Here we're looking for the pressure that gives MnNiPdPt (Pmmm) a lattice parameter b of 3.8444 Å, within 0.0070 Å. The calculations are done with PET-OMat-S in UPET. We can only run it at 0, 4, 8 and 16 GPa, so those are the settings to pick from.

The first run, at 0 GPa, gives 3.8736 Å.

We know that pressure usually shortens the lattice parameters. With the current value too high, the sensible next step is 8 GPa, and that gives 3.8077 Å.

A straight line through the last two runs hits the target at about 3.5 GPa. The nearest setting we can use is 4 GPa, which gives 3.8421 Å.

This is close enough to 3.8444 Å, within the tolerance, so the search is done after three runs.